Calculations with PBE+SOC in SIESTA are used to determine the pressure at which ZrTiN2 (R-3m) has a Fermi velocity of 6.755 ×10⁵ m/s, within 0.030 ×10⁵ m/s. The calculations start from structures previously relaxed with PBE. Calculations are available only at 0, 5, 10 and 20 GPa, so the question can be answered only for these settings.

At 0 GPa, the initial calculation yields 6.586 ×10⁵ m/s.

Because the opening run at the extreme end of the range already produced a value below the target, the search could move in one direction only. At 5 GPa the result was 6.749 ×10⁵ m/s.

That value is acceptable, and the search is complete.